Using GPAW at the PBEsol level, we search for the biaxial strain in the (0001) plane that brings the in-plane stress of Co3Ir (P-6m2) to −6.453 GPa within 1.000 GPa. Within this study, simulations are restricted to -2, -1, +1 and +2 %.

Starting from −2 %, the result is −13.304 GPa. Physical reasoning sets the next step: more stretching needs more tensile stress. As the value is too low, the search continues at +1 % and obtains 5.456 GPa.

Following a straight line through the latest pair of runs points to roughly −0.9 %. The calculation at −1 % returns −6.219 GPa. The result agrees with the target of −6.453 GPa within the tolerance, and the search is complete.